It is to be determined at which share of Sr replaced by Ca the volume per atom of SrHg (CsCl type) is 30.19 Å³, with a tolerance of 0.20 Å³. PBEsol calculations in VASP are used for this. For this question, results can be obtained at 0, 33.3, 66.7 and 100 % only.

A first run was made at 33.3 %, giving 28.77 Å³.
This value is too low, and from a single run the direction of the correction cannot be told, so a second run was made at 66.7 %. It gave 27.34 Å³.
A linear estimate from the last two runs places the target near 0 %. The closest available setting is 0 %, where 30.15 Å³ was obtained.
The tolerance is met, so the search is ended here.